Goal: a density of 9.627 g/cm³ for Pb2O3 (P2_1/c), within 0.009 g/cm³, by adjusting the strain along [100] under uniaxial stress. Calculations: PET-MAD-S 1.6, UPET. Runs are possible at 0, +1.2, +2.4 and +3.6 % and at no other settings.

At 0 % the result is 9.804 g/cm³. The result so far is too high. Since stretching a crystal usually lowers its density, I moved to +2.4 %, which gives 9.688 g/cm³. From a linear estimate over the last two runs, the target should be near +3.7 %. The nearest setting I can use is +3.6 %: 9.629 g/cm³. That is close enough to 9.627 g/cm³, so I ended the search here.